# Finding a prescribed ionisation energy within films with (11-20) faces

Which of 10 films with (11-20) faces has an ionisation energy of 5.442 eV, to within 0.050 eV? To answer this, the ionisation energy is calculated for one candidate at a time, with r2SCAN in GPAW. The calculations use structures that had previously been relaxed with PBEsol. For each candidate, the band gap is already known from previous calculations. These values are collected below.

```json
[
  {"candidate": "SiGe2C(11-20)", "crystal structure": "P3m1", "film": "7.1 Å", "band gap (eV)": 0.306},
  {"candidate": "SiC2(11-20)", "crystal structure": "P-3m1", "film": "4.4 Å", "band gap (eV)": 0.299},
  {"candidate": "Ge(11-20)", "crystal structure": "P6_3/mmc", "film": "8.0 Å, H-capped", "band gap (eV)": 1.710},
  {"candidate": "Li2In2TeS3(11-20)", "crystal structure": "–", "film": "8 Å, Te at the surface", "band gap (eV)": 2.293},
  {"candidate": "Si2GeC(11-20)", "crystal structure": "P3m1", "film": "6.8 Å", "band gap (eV)": 0.249},
  {"candidate": "SnGeSiC(11-20)", "crystal structure": "P3m1", "film": "7.4 Å", "band gap (eV)": 0.474},
  {"candidate": "AlGa2SbAs2(11-20)", "crystal structure": "P3m1", "film": "4.1 Å", "band gap (eV)": 1.824},
  {"candidate": "AlGaSbP(11-20)", "crystal structure": "P3m1", "film": "4.1 Å", "band gap (eV)": 1.840},
  {"candidate": "AlGaInP3(11-20)", "crystal structure": "P3m1", "film": "4.0 Å", "band gap (eV)": 2.276},
  {"candidate": "GaInTe2(11-20)", "crystal structure": "R-3m", "film": "4.2 Å", "band gap (eV)": 0.596}
]
```

Earlier results for films with (11-20) faces show that those with a larger band gap mostly have a higher ionisation energy. This guides the choice of the next candidate.

1. First, Li2In2TeS3(11-20) is calculated, giving 6.096 eV.
2. The result is above the target. We therefore move to a smaller band gap and take Ge(11-20) (1.710 eV), which gives 4.822 eV.
3. Assuming a straight line through the last two results gives an estimated band gap of 1.994 eV. Of the candidates still open, AlGaSbP(11-20), with 1.840 eV, is closest. It gives 5.685 eV.
4. The last two results, taken on a straight line, point to a band gap of about 1.803 eV. We therefore take AlGa2SbAs2(11-20), whose band gap of 1.824 eV is nearest, and obtain 5.467 eV.

That matches the target, 5.442 eV, and the search ends here.